At which pressure does the mean nearest-neighbour distance of NbMoSeS3 (P3m1) reach 2.4553 Å, within 0.0004 Å? r2SCAN+D3(BJ) calculations in the unnamed plane-wave code answer this. Only the settings 0, 0.5, 1, 1.5 and 2 GPa can be computed.

At 0 GPa, the first run yields 2.4573 Å. The current value is too high, and pressure usually brings the atoms closer together. This points to 1 GPa as the next setting. It gives 2.4531 Å. By a linear estimate the target lies at about 0.48 GPa. The run at 0.5 GPa, the nearest setting, gives 2.4551 Å. That result meets the target of 2.4553 Å within the tolerance. The search stops after three runs.